**Crystals that contain bromine screened for a given effective hole mass**

Among 10 crystals that contain bromine, we looked for a crystal with an effective hole mass of 0.801 mₑ, within 0.040 mₑ. Each candidate was calculated separately with WC in FLEUR. The geometries came from an earlier relaxation with PBEsol. Earlier calculations had given the band gap for every candidate. The values were as follows.

```
candidate	band gap (eV)
RbCaBr3 (cubic perovskite)	4.098
K4I2BrCl (I4/mmm)	3.585
Ca2PBr (R-3m)	1.427
TlBr (CsCl type)	1.567
K4IBr2Cl (I4/mmm)	3.854
CsNaPb2Br6 (P4/mmm)	1.468
NaBr (rock salt)	4.082
K4BrCl3 (R-3m)	4.623
YTlBr4 (Cmmm)	2.766
Ca2AsBr (R-3m)	1.313
```

Previous results for crystals that contain bromine pointed to a larger effective hole mass in those with a larger band gap, and this served as the guide for the search. The first candidate was RbCaBr3, whose effective hole mass came out at 1.320 mₑ. Since the value was too high, the next candidate had a smaller band gap. This was YTlBr4, with a band gap of 2.766 eV, and it gave 0.586 mₑ. Because the last result was too low, K4I2BrCl, with a larger band gap of 3.585 eV, was calculated next and gave 0.685 mₑ. That was too low, so a crystal with a larger band gap came next: K4IBr2Cl, whose band gap was 3.854 eV. It gave 0.827 mₑ. With this result close enough to 0.801 mₑ, the search among the crystals was complete.